# Tuning the mean nearest-neighbour distance of Co2Cu (P-3m1) through the thickness of a film with (10-10) faces

At what thickness of a film with (10-10) faces does the mean nearest-neighbour distance of Co2Cu (P-3m1) reach 2.3316 Å, within 0.0030 Å? Calculations with PBEsol in GPAW answer the question. Runs were possible at a fixed set of values, namely 4.3, 6.4, 8.5 and 10.7 Å.

The first run, at 8.5 Å, gives 2.3862 Å.
That is too high. A single run does not show which way to go, so a second run follows at 6.4 Å. It gives 2.3741 Å.
The last step went the right way, but not far enough. The next run goes further, to 4.3 Å, and gives 2.3320 Å.
This meets the target closely enough, and the search ends.